Here we search for the biaxial strain in the (100) plane that gives Ba2HfTiO6 (P4/mmm) a mean nearest-neighbour distance of 2.1754 Å, with a tolerance of 0.0010 Å, by running PET-OMAD-S calculations in UPET. Runs are available at -1.6, -0.8, 0, +0.8 and +1.6 % and at no other settings.

A first calculation at 0 % yields 2.1720 Å.

The result is too low, and stretching a crystal usually moves its atoms apart. Following that, we choose +0.8 % for the next run and obtain 2.1758 Å.

This lies within the tolerance, so we are done.

An interpolation between the runs puts the exact target of 2.1754 Å at about +0.716 %.